## Target maximum zone-centre vibration frequency of Ge (diamond) and the corresponding share of Ge replaced by C

The question is at which share of Ge replaced by C the maximum zone-centre vibration frequency of Ge (diamond) comes to 537.72 cm⁻¹, within 50.00 cm⁻¹. It was answered by calculations with PBE using GPAW 26.7.0. Results can be obtained at 0, 25, 50, 75 and 100 %, and at no other settings.

A first run was made at 0 % and gave 273.67 cm⁻¹.

With the first run placed at the end of the range and its value found to be too low, the settings on one side were excluded. The calculation at 25 % followed and gave 534.95 cm⁻¹. With this, the target was reached to within the tolerance after two runs in total.